### Finding the strain along [0001] under uniaxial stress that gives MnS (R-3m) a target band gap

Problem: find the strain along [0001] under uniaxial stress for which the band gap of MnS (R-3m) is 2.264 eV, within 0.010 eV. Method: calculations with revPBE+U, carried out in FLEUR. All crystal structures had first been relaxed with PBE, and the calculations start from these. Runs are possible at -0.8, 0, +0.8 and +1.6 % and at no other setting.

At +0.8 %, the first calculation gives 2.281 eV. Too high so far. To learn which way the value moves, we make a second run at −0.8 %, which gives 2.370 eV. Since the result moved away from the target, the next setting is +1.6 %, in the opposite direction. It gives 2.232 eV. The settings +0.8 % and +1.6 % are neighbours, and the target of 2.264 eV lies between their results, but neither result is within the tolerance. The closer of the two is +0.8 %, with 2.281 eV. A straight line between the two results reaches the target at about +1.08 %.